Among 13 crystals of space group I-4 that contain oxygen, one is sought whose band gap equals 4.8 eV, to within 0.1 eV. Candidates are calculated one after another with HSE06@PBE, using GPAW. Structural relaxation preceded these calculations and was performed with PBEsol.

The table below gives the mean atomic mass, known in advance, for every candidate.

```
candidate,mean atomic mass (u)
Al4AsP3O16,22.16
SiGeO4,27.45
SrW2PbO8,65.87
YNbSi2O8,30.50
RbK2TaO8,39.38
Sr2WMoO8,48.59
WMoPb2O8,68.52
YTaGe2O8,45.26
LiLaW2O8,53.46
Zn4SnO5,46.02
BeSO4,17.51
Al2AsPO8,23.99
BaSrW2O8,60.05
```

Earlier results for crystals of space group I-4 that contain oxygen show that those with a higher mean atomic mass mostly have a smaller band gap, and this tendency guides the choice of candidates.

The first calculation concerns WMoPb2O8 and yields a band gap of 4.0 eV. The value lies below the target. The next candidate is therefore SrW2PbO8, with a lower mean atomic mass of 65.87 u, and its calculation yields 4.7 eV. The result matches the target of 4.8 eV, so this crystal is the one sought, found after two runs.